# Finding the number of layers at which MoSe2 (P6_3/mmc) reaches a given band gap

I looked for the number of layers at which the band gap of MoSe2 (P6_3/mmc) comes to 2.093 eV, within 0.040 eV, using HSE06@PBE in GPAW 26.7.0. Structure relaxation was done earlier, with rev-vdW-DF2. The setup allows runs at 1, 2, 3 and 4 layers and at no other settings.

Starting at 3 layers gives 1.494 eV. Too low. One point does not tell which way to move, so the next run is at 2 layers and gives 1.691 eV. Still short of the target in the right direction. A run at 1 layer, further on, gives 2.111 eV. That is close enough to 2.093 eV, so no further runs are needed.

All runs described above are listed below in the order they were made.

```
layers  band gap (eV)
3               1.494
2               1.691
1               2.111
```